Among 12 crystals of three elements, one is sought whose transverse speed of sound equals 3.571 km/s, to within 0.100 km/s. Candidates are calculated one after another with LDA, using VASP.

Previous calculations have established the volume per atom of each candidate, and these values are summarized in the table.

```
candidate,structure,volume per atom (Å³)
Sc2AlN3,P-3m1,10.003
Al2SbAs,P3m1,25.531
Ga3As2P,P3m1,21.242
LiBiF4,R-3m,12.752
HgCdSe2,P-4m2,27.757
GaInP2,P-4m2,22.123
HgCdTe2,P-4m2,33.389
Pb4TeSe3,Pm-3m,28.933
Sn3PbS4,Pm-3m,23.585
Ba4Se3S5,P1,28.700
GaTlSe2,I4/mcm,24.268
FeNiS4,P2/m,13.453
```

In crystals of three elements, a larger volume per atom has usually been associated with a lower transverse speed of sound. This observation, limited to crystals of three elements, guides the order in which candidates are examined. The initial candidate, GaInP2, gives a value of 3.029 km/s. This result is too low, so a crystal with a smaller volume per atom is taken next: Ga3As2P, whose volume per atom is 21.242 Å³. It gives 3.099 km/s. As the result is too low, FeNiS4 is chosen next, its volume per atom of 13.453 Å³ being smaller. It produces 4.130 km/s. The search ended without a match. The results obtained and the rule that guided the search indicate that the sought crystal would have a volume per atom between 13.453 Å³ and 21.242 Å³, yet none of the remaining candidates falls within that range. The closest result was that of Ga3As2P, at 3.099 km/s.